### Looking among films that contain tantalum for one with a given density of states near the Fermi level

The question is which of 13 films that contain tantalum has a density of states near the Fermi level of 0.830 states/eV per atom, within 0.020 states/eV per atom. The density of states near the Fermi level is calculated with r2SCAN in VASP 6.6.1, one candidate at a time. The table below lists the mean nearest-neighbour distance of each candidate, as known from earlier calculations.

| candidate | crystal structure | film | mean nearest-neighbour distance (Å) |
|---|---|---|---|
| TaW6(10-10) | R-3 | 10.3 Å | 2.67 |
| TaNbP2(010) | Pmm2 | 11.6 Å | 2.48 |
| TaW2Mo2(100) | C2/m | 12.9 Å | 2.66 |
| TiTa2C3(001) | Immm | 14.0 Å | 2.17 |
| TaNbN2(010) | Pmm2 | 13.2 Å | 2.18 |
| TaWSi(010) | Ima2 | 6.0 Å | 2.50 |
| TaW3Si8(001) | C2/m | 11.9 Å | 2.55 |
| TaAg(001) | P4/nmm | 6.0 Å | 2.83 |
| TaC(001) | rock salt | 4.4 Å | 2.15 |
| TaNb2CN2(110) | I4mm | 4.4 Å | 2.14 |
| TiTaRu2(110) | P4/mmm | 8.7 Å | 2.62 |
| Ta4InTe4Se4(001) | F-43m | 16.5 Å | 2.61 |
| Ta3WN4(100) | Imm2 | 7.3 Å | 2.13 |

Going by earlier results for films that contain tantalum, those with a larger mean nearest-neighbour distance mostly have a higher density of states near the Fermi level. This guides which one to try.

Starting with TiTa2C3(001), the result is 0.303 states/eV per atom. The value falls short, so the choice falls on TaWSi(010), which has a larger mean nearest-neighbour distance of 2.50 Å. It gives 0.841 states/eV per atom. Close enough: this is the crystal that was wanted.